A target maximum zone-centre phonon frequency without LO shift among crystals of space group P4mm

Which of 8 crystals of space group P4mm has a maximum zone-centre phonon frequency without LO shift of 754 cm⁻¹, within 7 cm⁻¹? The maximum zone-centre phonon frequency without LO shift is calculated with PET-OMat-S in UPET 0.3.1, one candidate at a time. Earlier calculations supply the mean nearest-neighbour distance for all candidates, which are listed here.

```
candidate	mean nearest-neighbour distance (Å)
Mn2Al2GaSi	2.49
Na2Al2SiSn	2.83
SrHfSb2Se2	2.89
SrHfSb2Te2	3.09
CuIrMo2	2.64
ScTaMnCo	2.64
SrHfSb2S2	2.76
KYTaBiO6	2.17
```

Earlier results for crystals of space group P4mm link mean nearest-neighbour distance and maximum zone-centre phonon frequency without LO shift: where the mean nearest-neighbour distance is larger, the maximum zone-centre phonon frequency without LO shift is mostly lower. This rule guides the search.

SrHfSb2Se2 comes first. Its maximum zone-centre phonon frequency without LO shift is 175 cm⁻¹. Since the value is too low, KYTaBiO6 follows, with its smaller mean nearest-neighbour distance of 2.17 Å. The result is 756 cm⁻¹. Its result matches the target of 754 cm⁻¹ within the tolerance, and the search stops after two runs.